The question here is which of 8 crystals that contain phosphorus has a band gap of 1.145 eV to within 0.030 eV. We calculate the band gap candidate by candidate with LDA, using GPAW 26.7.0. Structural relaxation was carried out separately, with r2SCAN, ahead of these calculations. The mean atomic mass of each candidate is already available, as the following table shows.

```
candidate   structure  mean atomic mass (u)
AlIn3AsP3        P3m1                 67.41
Al6PN5             Cm                 21.91
AlGa3As3P        Amm2                 61.49
AlGa2AsP2      C222_1                 50.55
Ga2AsP          P-4m2                 61.34
B2PN            P-4m2                 16.65
AlGaSbP            Cm                 62.36
Ca2Mg4Bi3P       P3m1                 83.53
```

In earlier results for crystals that contain phosphorus, candidates with a higher mean atomic mass mostly had a smaller band gap, so we let the mean atomic mass steer the search. We begin with Al6PN5, whose band gap comes out at 0.723 eV. The result falls short of the target, which points to a lower mean atomic mass. We therefore take B2PN (16.65 u) and obtain 1.135 eV. This is within the tolerance of the target value, so this crystal is the one we were looking for, found after two runs.